The pressure is sought at which HgSe (zinc blende) has a density of 7.95 g/cm³, to within 0.02 g/cm³. The density is calculated with PET-MAD-S 1.6 using UPET. Runs can be performed at 0, 0.5, 1 and 2 GPa, and at no other setting.

Starting at 0.5 GPa, the calculation returns 7.87 g/cm³. It is known that pressure raises the density. As the value was too low, the search moved to 2 GPa, and the result was 8.10 g/cm³. A linear estimate based on the last two runs points to about 1.02 GPa, and the nearest available setting, 1 GPa, yields 7.95 g/cm³. The deviation from the target is within the tolerance. The search therefore ends.